### Searching among crystals of four elements for a crystal with a target effective hole mass

This experiment searches 13 crystals of four elements for an effective hole mass of 1.460 mₑ, allowing 0.050 mₑ either way. Each candidate is calculated separately with r2SCAN+rVV10, using VASP.

Earlier calculations give the band gap for every candidate, as the following table shows.

| candidate | structure | band gap (eV) |
|---|---|---|
| YScAlN3 | P3m1 | 0.7 |
| PbSbAsO6 | P312 | 2.6 |
| Cr2SCl2O | Pmm2 | 1.0 |
| Hf2GeSnO8 | Immm | 2.7 |
| PdAs6H12O4 | C2/m | 1.2 |
| GeSnSeS | P2_1/m | 1.0 |
| GeSnTeSe | Pmc2_1 | 0.6 |
| GeBiSbTe4 | Pm | 0.3 |
| Mg2AsPSe6 | R3 | 1.9 |
| Mg2SiGeO6 | R3 | 5.5 |
| Sc4Te2SeS3 | Cm | 0.5 |
| NbTl3P2Cl2 | Fmm2 | 1.1 |
| Y6ScAlN8 | P2/m | 0.6 |

For crystals of four elements, earlier results suggest that the band gap and the effective hole mass mostly rise together. Candidates with a larger band gap are therefore expected to have a larger effective hole mass. We start with NbTl3P2Cl2. Its effective hole mass comes out as 0.611 mₑ. Because the last result falls short of the target, PbSbAsO6 is taken next for its larger band gap of 2.6 eV. Its result is 0.635 mₑ. The value is too low. We move to a larger band gap and take Mg2SiGeO6 (5.5 eV), which gives 2.167 mₑ. The value is too high. We move to a smaller band gap and take Hf2GeSnO8 (2.7 eV), which gives 1.626 mₑ. The search ends here without a match. From the results so far and the rule that guided the search, the wanted crystal should have a band gap between 2.6 eV and 2.7 eV, but none of the untried candidates falls in that range. The closest result was that of Hf2GeSnO8, with 1.626 mₑ.